To find the strain along [0001] under uniaxial stress giving NaInO2 (R-3m) a volume per atom of 12.283 Å³ (tolerance 0.010 Å³), a series of PBEsol calculations was run in Quantum ESPRESSO 7.5. Runs are limited to -2.25, -1.5, -0.75 and 0 %.

The search starts at 0 %, with a result of 12.411 Å³.

The current result is too high. Since stretching a crystal usually gives it more volume, the next run uses -1.5 %, on the side this indicates. It gives 12.283 Å³.

This is within the tolerance, and the search ends.